Among 10 crystals of two elements, a crystal with a minimum direct gap of 1.38 eV, within 0.20 eV, is sought. Each candidate is calculated in turn with revPBE using FLEUR MaX-R8.1. All structures were relaxed with PBE before these calculations.

Known values of mean atomic mass for all candidates are given below.

| candidate | structure | mean atomic mass (u) |
|---|---|---|
| Si3N4 | P6_3/m | 20.0 |
| Li2O | antifluorite | 10.0 |
| MgO | rock salt | 20.2 |
| CdTe | zinc blende | 120.0 |
| InP | wurtzite | 72.9 |
| ZnO | P4_2/mnm | 40.7 |
| ZnS | zinc blende | 48.7 |
| Y2O3 | P-3m1 | 45.2 |
| K2Se | antifluorite | 52.4 |
| CdS | zinc blende | 72.2 |

Earlier results for crystals of two elements show that a higher mean atomic mass mostly comes with a smaller minimum direct gap. This trend guides the choice of candidates. The search starts with MgO, which gives 4.59 eV. The value lies above the target, so InP, whose mean atomic mass is higher at 72.9 u, is calculated next. It gives 0.60 eV. The linear estimate from the last two results is a mean atomic mass of about 62.6 u. CdS, with 72.2 u, is the nearest remaining candidate. Its result is 1.17 eV. With the result too low, the search turns to a lower mean atomic mass. K2Se, with 52.4 u, gives 2.46 eV. The search ends without a match. From the results so far and the rule that guided the search, the wanted crystal should have a mean atomic mass between 52.4 u and 72.2 u, but none of the untried candidates lies in that interval. The closest result was that of CdS, at 1.17 eV.